The question addressed is which of 12 crystals that contain hafnium has an effective hole mass of 1.39 mₑ, within 0.06 mₑ. The effective hole mass is calculated one candidate at a time with PBEsol in VASP. Earlier calculations provide the band gap of every candidate, as shown below.

```
candidate      structure  band gap (eV)
Hf4SiGeSn2O16      P-4m2           3.18
HfTiPb2O6            R3m           2.51
BaHfTi2O7           Imma           2.56
BaHfTiSnO6         F-43m           2.25
HfSiGe2N4O2           P1           3.06
Hf3SiO8             P2/m           2.91
ZrHfGeO6            P3m1           2.14
HfSiO4            P2_1/c           3.06
Zr3Hf3SN6O2           Cm           1.18
KLaHf2S6          P4/mmm           0.32
Sr2HfSnO6          Fm-3m           3.99
MgHfO3              Cmce           3.26
```

The selection is guided by a trend seen in earlier results for crystals that contain hafnium: where the band gap is larger, the effective hole mass is mostly larger as well. A first calculation was made for KLaHf2S6, giving 0.69 mₑ. The value is too low. The search moves to a larger band gap. For Zr3Hf3SN6O2, with 1.18 eV, the result is 0.65 mₑ. With Zr3Hf3SN6O2, the result moved in the wrong direction, contrary to the rule of thumb. The band gap alone is evidently not decisive, and the search was carried on. To bring the result up, a candidate with a larger band gap is needed. The next calculation is for ZrHfGeO6, with a band gap of 2.14 eV, and gives 0.98 mₑ. A straight line through the last two results puts the target at a band gap of about 3.33 eV. Of the remaining candidates, MgHfO3 comes nearest (3.26 eV), and it gave 1.42 mₑ. With this result, the crystal sought is identified, and the search is stopped.